**Finding the share of Cs replaced by Na that gives CsF (rock salt) a wanted volume per atom**

Question: at what share of Cs replaced by Na is the volume per atom of CsF (rock salt) equal to 25.6 Å³, within 0.7 Å³? Method: PBEsol calculations with SIESTA 5.4.2. The choice is limited to 0, 25, 50, 75 and 100 %, the only settings at which runs can be made.

The search begins at 25 %, which gives 23.9 Å³. Too low. To learn which way to move, we run a second time at 75 % and get 18.1 Å³. A linear estimate from the last two runs points to about 10 %, so we run at 0 %, the closest setting, and get 25.9 Å³. This meets the target within the tolerance, and the search ends.